Searching crystals of three elements for a given band gap

Among 12 crystals of three elements, we are looking for one with a band gap of 1.71 eV, within 0.10 eV. We compute the band gap for one crystal after another, using HSE06@PBE in GPAW 26.7.0. We took the structures as relaxed with PBE and did not relax them again. To guide the choice we have the mean atomic mass for all candidates, as listed here.

| candidate | structure | mean atomic mass (u) |
|---|---|---|
| CsAu3Se2 | P-3m1 | 147.0 |
| TaNbO5 | Pm | 50.6 |
| KSbS2 | C2/c | 56.2 |
| Ge3Pb2C5 | C2 | 69.2 |
| ZnGeO3 | C2/c | 37.2 |
| SnSiO4 | I4_1/a | 35.1 |
| Pb6Se5S | C2/m | 139.2 |
| Y3GaN4 | P3m1 | 49.1 |
| PBrF4 | P4/nmm | 31.1 |
| ZrHfO4 | R-3m | 55.6 |
| NaH2N | Fddd | 9.8 |
| Mg3ZnO4 | Pmmm | 25.3 |

Among crystals of three elements, earlier results show that a higher mean atomic mass mostly comes with a smaller band gap. This guides which candidate we try next.

Our first choice is Mg3ZnO4, and we get 4.65 eV.

Too high. Pb6Se5S, whose mean atomic mass is 139.2 u, is higher in mean atomic mass and gives 0.80 eV.

This is below the target. The next crystal is Ge3Pb2C5, whose mean atomic mass of 69.2 u is lower. It gives 1.72 eV.

This result is close enough to 1.71 eV, which makes it the crystal we were after.